**Finding a crystal with a given minimum direct gap among crystals that contain phosphorus**

Among 12 crystals that contain phosphorus, which one has a minimum direct gap of 0.37 eV, within 0.05 eV? To answer this, we calculate the minimum direct gap with AM05 in SIESTA, one candidate after another. Each candidate's mean nearest-neighbour distance is available from earlier calculations. These values appear in the table that follows.

| candidate | mean nearest-neighbour distance (Å) |
|---|---|
| Al2SbP (P-4m2) | 2.486 |
| GaInP2 (R3m) | 2.423 |
| Ca3BiP (P-6m2) | 2.881 |
| Mg4PNCl2 (I-4m2) | 2.356 |
| AlGa2AsP2 (P3m1) | 2.387 |
| CsK2P (Heusler) | 3.519 |
| GaP (R-3m) | 2.304 |
| Ga3InAsP3 (P3m1) | 2.410 |
| AlIn2SbP2 (Imm2) | 2.544 |
| RbMg4As2P (P4/mmm) | 2.790 |
| YGaP2 (P-4m2) | 2.490 |
| Al3GaP4 (Cm) | 2.376 |

Among crystals that contain phosphorus, a larger mean nearest-neighbour distance mostly goes with a smaller minimum direct gap. We use this to guide the search.

1. The search starts with Ga3InAsP3, which gives 0.75 eV.
2. Too high. We move to a larger mean nearest-neighbour distance and select AlIn2SbP2, with 2.544 Å. There the value is 0.38 eV.

This is the crystal we were looking for.